## The minimum direct gap across crystals of space group C222: looking for a given value

There are 8 crystals of space group C222 to choose from. The target is a minimum direct gap of 1.9 eV, with a tolerance of 0.2 eV. The candidates are calculated one after another with SCAN in VASP. The atomic positions and cells were relaxed with r2SCAN beforehand.

The mean atomic mass is already known for every candidate. It is listed in the table below.

| candidate | mean atomic mass (u) |
|---|---|
| Si2SnO6 | 30.1 |
| Sn9Pb3O16 | 69.5 |
| ZrTi3O8 | 30.2 |
| TiSi2O6 | 22.2 |
| Si2CO6 | 18.2 |
| ZrHfTi2O8 | 41.1 |
| Si3Sn9O16 | 50.3 |
| Si2GeO6 | 25.0 |

Among crystals of space group C222, a higher mean atomic mass mostly goes with a smaller minimum direct gap. This is known from earlier results. It helps us choose the next candidate.

The first crystal to be calculated is Si2GeO6. It gives 5.3 eV.

The value lies above the target. A crystal with a higher mean atomic mass is therefore next. This is Si3Sn9O16, at 50.3 u. The result is 1.5 eV.

The value lies below the target. A crystal with a lower mean atomic mass is therefore next. This is ZrHfTi2O8, at 41.1 u. The result is 2.7 eV.

After three runs, no matching crystal was found. The search rule and the earlier results set the expected mean atomic mass between 41.1 u and 50.3 u. However, no untried candidate has a mean atomic mass in this interval. The nearest result belongs to Si3Sn9O16, with a value of 1.5 eV.